### Searching crystals of four elements for a target band gap

In this example we had 9 crystals of four elements and wanted to find one with a band gap of 0.962 eV, within 0.070 eV. We calculated the band gap with SCAN in GPAW, one candidate at a time. As a first step, done beforehand, the crystal structures had been relaxed with HSE06.

To guide the search, we used the mean atomic mass, which was already known for all candidates. The table below gives it.

| candidate | structure | mean atomic mass (u) |
|---|---|---|
| AlGaAg2O4 | P-3m1 | 47 |
| Ca2InAgSe4 | I-42m | 77 |
| Nb2Co2SiGe | P-4m2 | 67 |
| AlGaTeS2 | P4_3 | 58 |
| AlGaAg2O4 | P-6m2 | 47 |
| Ba4BiPSe | I4mm | 124 |
| LuScV2O8 | I-4m2 | 37 |
| AlGaCu2Te4 | I-4 | 92 |
| ZnIn2SnP4 | I-42m | 67 |

We used a trend seen in earlier results for crystals of four elements: those with a higher mean atomic mass mostly had a smaller band gap. This guided which candidate we picked.

We began with Ba4BiPSe and obtained a band gap of 0.552 eV. This was too low, so next we chose a crystal with a lower mean atomic mass: AlGaCu2Te4, whose mean atomic mass is 92 u. It gave 0.904 eV. That was close enough, and we had found the crystal we were after.